## Identifying, among crystals of the WC type, a crystal of given transverse speed of sound

This search looks for a crystal with a transverse speed of sound of 4.170 km/s, within 0.100 km/s, among 11 crystals of the WC type. Each candidate is calculated separately with PET-MAD-S 1.6 as implemented in UPET. The candidates and their known mean atomic mass are listed below.

```json
[
  {"candidate": "VN", "mean atomic mass (u)": 32.47},
  {"candidate": "NbP", "mean atomic mass (u)": 61.94},
  {"candidate": "CuIr", "mean atomic mass (u)": 127.88},
  {"candidate": "AuRu", "mean atomic mass (u)": 149.02},
  {"candidate": "SrLa", "mean atomic mass (u)": 113.27},
  {"candidate": "TaN", "mean atomic mass (u)": 97.48},
  {"candidate": "WP", "mean atomic mass (u)": 107.41},
  {"candidate": "HfS", "mean atomic mass (u)": 105.28},
  {"candidate": "LuMg", "mean atomic mass (u)": 99.64},
  {"candidate": "CrN", "mean atomic mass (u)": 33.00},
  {"candidate": "MoN", "mean atomic mass (u)": 54.98}
]
```

The selection relies on a trend seen in earlier results for crystals of the WC type: a higher mean atomic mass mostly accompanies a lower transverse speed of sound.

The first calculation, for HfS, gives 3.210 km/s. With the value too low, the next choice is TaN, whose mean atomic mass of 97.48 u is lower. The calculation gives 3.827 km/s. As the result lies below the target, NbP is chosen next for its lower mean atomic mass of 61.94 u. It yields 4.184 km/s. This meets the target within the tolerance, and the crystal sought is thus identified.